**Tuning the volume per atom of K2SnO3 (Pnma) by share of Sn replaced by Si**

We run SIESTA 5.4.2 with LDA at several values of the share of Sn replaced by Si until the volume per atom of K2SnO3 (Pnma) lies within 0.20 Å³ of 14.50 Å³. We restrict the calculations to the settings 0, 25, 50, 75 and 100 %, since the setup admits no others.

We begin with a run at 25 %. It gives 15.74 Å³.

Too high. A single run gives no direction, so we add a run at 0 %, which yields 16.52 Å³.

Drawing a straight line through the last two results, we expect the target at about 65 %. The run at 75 %, the nearest setting, yields 14.08 Å³.

The target lies between the results at 25 % and 75 %, so we run next at 50 %, between them. It gives 14.97 Å³.

The target of 14.50 Å³ lies between the results for the neighbouring settings 50 % and 75 %, but neither result falls within the tolerance. The closest is 75 % with 14.08 Å³. A straight line between the two results reaches the target at about 63 %.